For TiO2 (rutile), which pressure gives a shortest interatomic distance of 1.917 Å, to within 0.003 Å? Calculations with PBEsol, run in the unnamed plane-wave code, will tell us. Calculations can only be run at the following settings: -2, -1, 0, 0.9, 4.5, 9, 15, 22.5 and 30 GPa.

The first calculation is made at 0 GPa and gives 1.942 Å. The value so far is too high. Since pressure usually brings the atoms closer together, the next setting should be 15 GPa, which gives 1.917 Å. That is within the tolerance, so the search finishes after two runs.